The search runs over 9 crystals of space group P3m1. The target density of states near the Fermi level is 0.331 states/eV per atom, within 0.010 states/eV per atom. One candidate at a time gets an r2SCAN calculation in VASP 6.6.1. The structures were relaxed beforehand. That was done with rev-vdW-DF2. We do know the mean atomic mass of every candidate. The table lists it:

| candidate | mean atomic mass (u) |
|---|---|
| Ti2PtTe4Se2 | 107 |
| PtMo2Te4Se2 | 117 |
| VPtSnSe6 | 93 |
| PtMoTeSe3 | 109 |
| SiSnSbN | 71 |
| VMoTeSe3 | 85 |
| WSnSeS3 | 80 |
| ReWTeSe3 | 122 |
| NbSnSe2S2 | 72 |

We can lean on earlier results for crystals of space group P3m1. In those, the density of states near the Fermi level is mostly higher where the mean atomic mass is higher. So we pick candidates with that in mind.

First up is PtMoTeSe3, which gives 0.540 states/eV per atom. The value is above the target. Next comes a crystal with a lower mean atomic mass: VMoTeSe3, at 85 u. Its result is 0.157 states/eV per atom. Fit a line through the two latest results. It suggests a mean atomic mass of roughly 96 u. Among the rest, VPtSnSe6 is closest with 93 u. That gives 0.333 states/eV per atom. This meets 0.331 states/eV per atom within the tolerance. So the search has found its crystal.